Using VASP 6.6.1 at the PBEsol level, we looked for a crystal among 14 crystals that contain aluminium whose volume per atom is 11.725 Å³, within 0.500 Å³, one calculation at a time.

The mean atomic mass is already known for each candidate:

```
candidate            mean atomic mass (u)
Al5BN6 (R3)                          19.1
Al5InP6 (Cm)                         36.3
AlGa2In9N12 (P31m)                   57.0
Al5InSb4As2 (Cm)                     73.9
Y2Sc3Al2InN8 (Pm)                    37.1
AlGa5As6 (Cm)                        68.8
AlGa5As4P2 (R3)                      61.4
Al2Sn (P6_222)                       57.6
Al9CuAgIr (P4mm)                     50.5
AlIn3N4 (R3m)                        53.4
AlCo2Ni (I4/mmm)                     50.9
Zr2Al3C4 (P6_3/mmc)                  34.6
Al2WMoN4 (P3m1)                      48.7
SrAlS2F (P4/mmm)                     39.5
```

Earlier results for crystals that contain aluminium suggest that the volume per atom is mostly larger where the mean atomic mass is higher, and the search uses this as a guide.

We began with AlGa5As4P2, which gives 21.812 Å³. Above the target, hence a lower mean atomic mass: Zr2Al3C4, with 34.6 u, gives 11.855 Å³. That identifies the crystal sought, and no further candidates are needed.